At which biaxial strain in the (001) plane does the band gap of CsKH2F4 (I422) reach 12.059 eV, within 0.008 eV? Calculations with GLLB-SC in GPAW answer this question. The crystal structures were relaxed with PBEsol before these calculations. For this search, the permitted settings are 0, +0.8, +1.6 and +2.4 % and no others.

Starting at 0 %, the calculation yields 12.008 eV. Because the opening run already used the outermost setting and came out too low, the search could move in one direction only. The next run used +1.6 %, with the result 12.114 eV.

A straight line through the last two runs reaches the target at about +0.77 %. The nearest available setting is +0.8 %, which gives 12.065 eV. With this, the search is complete after three runs.